Control of lattice parameter b in AlBAsN (Pmm2) by pressure

The objective is a lattice parameter b of 3.554 Å for AlBAsN (Pmm2), to within 0.003 Å, by adjusting the pressure. Each run is a PBEsol calculation in VASP 6.6.1. Only the following settings can be evaluated: 0, 4, 8 and 12 GPa.

The first run, at 8 GPa, gives 3.535 Å.

At this stage the result is too low. It is known that pressure usually shortens the lattice parameters. The search therefore moves to 4 GPa, where the value is 3.554 Å.

This meets the tolerance, and the search is complete after two runs.